Among 15 crystals of three elements, one with an effective electron mass of 0.484 mₑ, within 0.050 mₑ, is sought. Each candidate gets a separate r2SCAN calculation in VASP 6.6.1.

Earlier calculations give the minimum direct gap of each candidate:

```
candidate     structure  minimum direct gap (eV)
AlGaS2           I4/mcm                      0.5
Zn4Te3S              Cm                      1.1
La2CdS4          spinel                      1.5
TiMnO3              R-3                      2.0
Mg3TeSe2         P6_3mc                      2.4
Zn4TeS3              Cm                      1.4
RbAuI3             C2/m                      0.9
HfInAu     half-Heusler                      1.0
Li3TaO4          Pmn2_1                      6.3
Y2MgO4           I4/mmm                      3.7
TaTlF8             Amm2                      2.7
Na4PbO3              Cc                      2.6
HfSiO4           I4_1md                      4.0
Al4InN5            R-3m                      3.8
Ag3PS4            I-42m                      1.7
```

Within crystals of three elements, earlier results indicate that the effective electron mass is mostly larger where the minimum direct gap is larger. This guides which candidate comes next.

1. The first run, on Al4InN5, yields 0.539 mₑ.
2. This is too high, so the next candidate has a smaller minimum direct gap: Y2MgO4, at 3.7 eV. It gives 0.522 mₑ.

This crystal fits the target, and no further candidates are needed.